The aim of this numerical experiment is to find the strain along [010] under uniaxial stress at which the uniaxial stress of Al3GaIn2P6 (Cm) reaches -2.186 GPa, within 0.200 GPa, using PBEsol calculations in VASP 6.6.1. Runs are available at -2, -1, +1 and +2 % and at no other setting.

A first calculation at +1 % gives a value of 1.080 GPa. As the current result is too high and more stretching needs more tensile stress, the search continues on the side this indicates, with -1 %. That run gives -1.124 GPa. A straight line through the last two runs reaches the target at about -2.0 %. The nearest available setting is -2 %, and there the calculation gives -2.296 GPa. The result therefore agrees with the target of -2.186 GPa within the tolerance, and no further runs are needed.